Among 14 crystals of four elements, a crystal is sought whose band gap is 5.4 eV, to within 0.2 eV. For this purpose the band gap is calculated candidate by candidate with DSH using VASP. The crystal structures had been relaxed beforehand with PBEsol. The mean atomic mass of each candidate is already known and is listed in the table below.

| candidate | structure | mean atomic mass (u) |
|---|---|---|
| Al3In2As4P | Imm2 | 64 |
| Zn2Cd2SnTe5 | Cm | 111 |
| Zn2Cd2SnTe5 | P1 | 111 |
| AlAg2BS4 | I-4 | 48 |
| Zn2Cd2SnTe5 | Cc | 111 |
| Mg2ZnHgTe4 | Cm | 103 |
| Na2AlBS4 | I-4 | 27 |
| ZnSiAsP | I2_12_12_1 | 50 |
| Mg2ZnPbTe4 | Cm | 104 |
| YSc2InN4 | P2/m | 44 |
| Zr2HfTiO8 | C222 | 45 |
| Mg2ZnCdTe4 | Cm | 92 |
| Sc2GaInN4 | P2/m | 41 |
| Sc2AlInN4 | P2/m | 36 |

For crystals of four elements, a higher mean atomic mass has mostly been found to go with a smaller band gap in earlier results, and the choice of the next candidate is guided accordingly.

The first candidate is Mg2ZnHgTe4, for which a band gap of 2.1 eV is obtained.

The value is too low. The next candidate is therefore Na2AlBS4, whose mean atomic mass is lower, at 27 u, and for which 5.5 eV is obtained.

The result lies within the tolerance of the target, so this is the crystal that was looked for, and the search is concluded after two runs.